Finding a chosen ionisation energy among films that contain selenium

Which of these 11 films that contain selenium has an ionisation energy of 4.731 eV, within 0.050 eV? The ionisation energy is calculated with r2SCAN in VASP, one candidate at a time. Earlier calculations already give the mean nearest-neighbour distance for every candidate, as listed here.

| candidate | crystal structure | film | mean nearest-neighbour distance (Å) |
|---|---|---|---|
| CdPbTeSe(11-20) | R3m | 6.4 Å | 2.76 |
| Sn2TeSe(11-20) | R-3m | 8.7 Å | 2.82 |
| ZnHgSe2(11-20) | P3m1 | 8.3 Å | 2.46 |
| GaCuSe2(110) | I-42d | 7.9 Å | 2.36 |
| Zn2BeSeS2(11-20) | P3m1 | 5.6 Å | 2.20 |
| CdPbSeS(11-20) | R3m | 8.1 Å | 2.68 |
| CdCu2GeSe4(100) | I-42m | 14.3 Å | 2.39 |
| SrMgSe2(110) | P4/mmm | 11.8 Å | 2.80 |
| MgSnPbSe3(11-20) | P3m1 | 6.2 Å | 2.65 |
| BaSe(001) | rock salt | 13.3 Å | 3.27 |
| Cd2TeSe(11-20) | P3m1 | 4.5 Å | 2.63 |

For films that contain selenium, earlier results point to a simple pattern: the mean nearest-neighbour distance and the ionisation energy tend to move in opposite directions. A larger mean nearest-neighbour distance mostly means a lower ionisation energy, and the choice follows from that.

The first crystal calculated is GaCuSe2(110). Its ionisation energy is 5.289 eV.

Since the result is above the target, a crystal with a larger mean nearest-neighbour distance comes next. Cd2TeSe(11-20), at 2.63 Å, gives 5.969 eV.

Cd2TeSe(11-20) breaks the rule of thumb, moving away from the target. So the mean nearest-neighbour distance is only a rough guide, and the search goes on from here. To bring the value down, a crystal with a larger mean nearest-neighbour distance is needed. BaSe(001), with a mean nearest-neighbour distance of 3.27 Å, gives 4.433 eV.

Too low. Moving to a smaller mean nearest-neighbour distance, the next choice is Sn2TeSe(11-20) (2.82 Å), which yields 4.711 eV.

This crystal is within the tolerance, and the search is complete.